Selection of a crystal by surface energy from films that contain calcium

One candidate at a time, SevenNet-0 calculations in SevenNet 0.13.0 give the surface energy of 17 films that contain calcium, until one reaches 0.77 J/m² within 0.03 J/m².

The mean nearest-neighbour distance of each candidate is known from earlier calculations:

\begin{tabular}{lrrr}
\hline
candidate & crystal structure & film & mean nearest-neighbour distance (Å) \\
\hline
SrCaTeS(11-20) & R3m & 6.6 Å & 2.91 \\
Ca2PbO4(010) & Pbam & 4.9 Å & 2.19 \\
CaRuO3(100) & Pnma & 5.5 Å & 2.00 \\
CaAgP(10-10) & P-62m & 12.2 Å & 2.70 \\
Ca3AsN(001) & Pnma & 13.3 Å & 2.50 \\
CaMg2Sb2(10-11) & P-3m1 & 17.7 Å & 2.92 \\
SrCa4O5(010) & C2/m & 5.1 Å & 2.32 \\
CaSi2(11-20) & R-3m & 9.5 Å & 2.61 \\
CaIF(11-20) & P6\_3/mmc & 5.5 Å & 2.51 \\
CaBi2(001) & Cmcm & 4.5 Å & 3.07 \\
CaMg2(10-10) & P6\_3/mmc & 16.1 Å & 3.24 \\
Ca2NF(11-20) & R-3m & 7.1 Å & 2.28 \\
CaO(001) & rock salt & 14.3 Å & 2.38 \\
SrCaPBr(110) & P4/mmm & 9.2 Å & 2.97 \\
CaI2(001) & Pnnm & 9.1 Å & 3.05 \\
CaTiBePb2(100) & P4/nmm & 4.5 Å & 2.68 \\
CaMnSi(100) & P4/nmm & 7.9 Å & 2.50 \\
\hline
\end{tabular}

In films that contain calcium, earlier results link a larger mean nearest-neighbour distance mostly to a lower surface energy. This trend guides which candidate comes next. CaBi2(001) comes first and gives 0.29 J/m². This is too low, so a crystal with a smaller mean nearest-neighbour distance is next: CaSi2(11-20), at 2.61 Å. It gives 0.78 J/m². The result is within tolerance, and the search ends with this crystal after two runs.